### A target bulk modulus among crystals that contain tin

Target: a bulk modulus of 75.75 GPa, within 4.00 GPa, among 13 crystals that contain tin. Each candidate is calculated in turn using MACE-MPA-0 in MACE. The table sets out the mean nearest-neighbour distance of every candidate, as known from earlier calculations.

| candidate | structure | mean nearest-neighbour distance (Å) |
|---|---|---|
| Si6Ge5Sn | P3m1 | 2.415 |
| Cu2ZnSnS4 | I-42m | 2.341 |
| InNiSn | I4/mmm | 2.737 |
| CoNi3Cu2Sn6 | P-3m1 | 2.582 |
| Sn4Se3S | Pmmm | 2.983 |
| Sr2NbSnO6 | P4/mmm | 2.217 |
| SiGe4SnN8 | Pm | 1.832 |
| Si2SnC | I-42d | 2.117 |
| CaMg5GeSnO2 | Amm2 | 2.348 |
| BaSrZrSnO6 | P4/nmm | 2.253 |
| CuAg2Sn | Pm | 2.840 |
| Ba2ZrSnO6 | P4/mmm | 2.272 |
| Sn4Te2SeS5 | Cm | 2.676 |

Among crystals that contain tin, a larger mean nearest-neighbour distance has mostly gone with a lower bulk modulus in earlier results. The choice follows this.

First comes SiGe4SnN8. Its bulk modulus is 154.50 GPa. That is too high. The next candidate has a larger mean nearest-neighbour distance: Si6Ge5Sn (2.415 Å), which gives 74.61 GPa. The result is close enough to the target, and the search among crystals stops here.